Locating a prescribed minimum direct gap within a set of crystals that contain lead

The search covers 10 crystals that contain lead. The target is a minimum direct gap of 3.91 eV with a tolerance of 0.10 eV, and each candidate is calculated singly with HSEsol in VASP. All calculations start from structures that had been relaxed with r2SCAN.

The table below lists the candidates together with their mean atomic mass, which is already known.

```
candidate           mean atomic mass (u)
ZrHfPb2O6 (P4/mmm)                    78
Sn2Pb3S5 (C2/m)                      102
PbTiO3 (P4mm)                         61
Sr2HfPbO6 (P4/mmm)                    66
ZrTi2Pb3O9 (Pmm2)                     64
Pb2TeSe (P4/mmm)                     155
ZrTiPb2O6 (Fm-3m)                     65
ScNbPb2O6 (P4/mmm)                    65
ZnSn2Pb3Se6 (P4mm)                   117
ZrTiPb2O6 (Pmm2)                      65
```

Earlier results for crystals that contain lead show that the mean atomic mass and the minimum direct gap mostly move in opposite directions. This trend guides the choice of candidates. First, ZnSn2Pb3Se6 is examined. Its minimum direct gap is 0.52 eV. The result is below the target. Moving to a lower mean atomic mass leads to PbTiO3, whose mean atomic mass is 61 u. The calculation gives 3.87 eV. This crystal meets the target of 3.91 eV within the tolerance. Two runs were needed in total.